For ZrAg2WS4 (P3m1), the goal is a mean nearest-neighbour distance of 2.456 Å, with a tolerance of 0.001 Å. The setting to vary is the pressure, and each run is a PET-OMat-S+D3(BJ) calculation in UPET 0.3.1. The available runs cover 0, 0.5, 1 and 1.5 GPa and nothing in between.

Starting from 0.5 GPa, the calculation gives 2.463 Å. It is known that pressure usually brings the atoms closer together. With the current value too high, the search moves to 1.5 GPa and obtains 2.450 Å. A linear estimate from the last two results points to about 1.04 GPa. We run the nearest available setting, 1 GPa, and get 2.456 Å. This lies close enough to the target to end the search.